## Finding a crystal with a given ionisation energy among films with (100) faces

Our task is to find a crystal. It should have an ionisation energy of 4.26 eV, within 0.10 eV. The candidates are 12 films with (100) faces, and we calculate them one by one with r2SCAN in the unnamed plane-wave code.

The next table shows one known value per candidate. It is the band gap, taken from earlier calculations.

```
candidate         crystal structure             film  band gap (eV)
Ba2Cu2O3(100)                  C2/m           12.9 Å          2.087
Si5C(100)                     I-4m2  5.4 Å, H-capped          0.510
Sc5AlN6(100)                   C2/m            6.6 Å          0.860
GaAg2BS4(100)                   I-4            5.5 Å          1.860
LaClO(100)                   P4/nmm            4.1 Å          5.173
Si3Sn(100)                     C2/m  9.9 Å, H-capped          1.193
LaTaSiGeO8(100)               I-4m2            3.5 Å          2.369
HfO2(100)                  P4_2/nmc           14.1 Å          4.381
Mg2Zn2HgSe5(100)              I-4m2            6.2 Å          1.770
CsAg3S2(100)                   C2/m            7.3 Å          1.268
ZrTiO4(100)                    Pmma            3.9 Å          3.284
Sc4AlN5(100)                   I4/m            3.5 Å          1.801
```

We can use earlier results for films with (100) faces. In these, a larger band gap usually comes with a higher ionisation energy. So the band gap helps us choose.

First we calculate Mg2Zn2HgSe5(100). The result is 5.60 eV. The value lies above the target. The next candidate should have a smaller band gap. Si5C(100) has 0.510 eV, and it gives 4.27 eV. This is the crystal we were looking for. The search stops here.